Our goal is an effective electron mass of 0.069 mₑ, within 0.010 mₑ, among 9 crystals of space group R3m. We run AM05 in SIESTA 5.4.2 on one candidate at a time. The table below lists the minimum direct gap of each candidate, taken from earlier calculations.

```
candidate   minimum direct gap (eV)
LiBS2                           1.2
ZnCdSe2                         0.8
AlGa4As2P3                      1.2
ZnCd3Te3Se                      0.5
CdPbSeS                         0.9
Al5AsP4                         2.3
CsClO3                          4.9
InGaZnO4                        1.2
ZnPbTe2                         1.5
```

Within crystals of space group R3m, earlier results link the two properties. Crystals with a larger minimum direct gap mostly have a larger effective electron mass, and we pick the next candidate with this in mind.

The first candidate is ZnPbTe2, and its effective electron mass comes out as 0.408 mₑ. Since the result is too high, the next candidate should have a smaller minimum direct gap. We take ZnCd3Te3Se (0.5 eV) and get 0.066 mₑ. That matches the target within the tolerance, and the search ends with this crystal.